Aim: find among 11 crystals that contain gallium one whose band gap is 2.600 eV, within 0.100 eV. Candidates are run one by one with r2SCAN in VASP 6.6.1.

For each candidate, the formation energy from previous calculations is listed below.

```
candidate    structure  formation energy (eV/atom)
K2GaInS4           I-4                       -1.16
Ga2SbP            P3m1                       -0.27
Mg10GaTl            C2                       -0.02
Cr3GaB4           Pmmm                       -0.24
Mg2Sc3GaO8        R-3m                       -3.28
Ga2O3              R3m                       -2.03
Zn2GaAgS4         Ama2                       -0.76
Li2AlGaTe4          Pc                       -0.81
Ga4Br7            R-3m                       -0.86
GaIr3       Cu3Au type                       -0.06
Al2GaInSe6       P-3m1                       -0.67
```

For crystals that contain gallium, earlier data show a smaller band gap mostly accompanying a higher formation energy. That trend informs which candidate comes next.

We begin with Al2GaInSe6. Its band gap is calculated as 0.000 eV.

That is too low, so a crystal with a lower formation energy is next: Ga2O3, whose formation energy is -2.03 eV/atom. It gives 2.623 eV.

This crystal is the one sought, and the search ends.